**Screening crystals that contain phosphorus by maximum zone-centre phonon frequency without LO shift**

The search covers 16 crystals that contain phosphorus and seeks a maximum zone-centre phonon frequency without LO shift of 317.39 cm⁻¹, within 10.00 cm⁻¹. Each step is one PET-MAD-S 1.6 calculation in UPET. Each candidate's bulk modulus, as found in earlier calculations, is given in the table.

```
candidate    structure  bulk modulus (GPa)
Al5As2P3          Imm2                  74
Sn3P4           P6_3/m                  48
AlGaIn4P6         P3m1                  69
AlB2PN2          I-4m2                 207
Ta2Nb4AsP5          Cm                 167
V2PC            P4/mmm                 220
Rb4PBr           P-6m2                  12
AlGa2As2P         Imm2                  69
K2Mg2SbP          P3m1                  23
Al5GaP6           P31m                  81
Al7Sb2As4P         R3m                  63
In8Sb3As2P3       P3m1                  53
AlIn2Sb2P         P3m1                  52
K2Na2PBr          P4mm                  16
Ga3AsPN             Cm                  95
Ga4InAsP4          R3m                  72
```

Since earlier results for crystals that contain phosphorus mostly pair a higher bulk modulus with a higher maximum zone-centre phonon frequency without LO shift, the search is guided by the bulk modulus.

For K2Na2PBr, the first candidate, the maximum zone-centre phonon frequency without LO shift is 258.92 cm⁻¹. To raise the result, the next crystal has a higher bulk modulus: Sn3P4, 48 GPa, giving 380.85 cm⁻¹. A linear estimate puts the target at a bulk modulus of about 31 GPa. K2Mg2SbP, at 23 GPa, is the nearest remaining candidate and gives 314.66 cm⁻¹. This is the crystal sought, and the search stops here after three runs.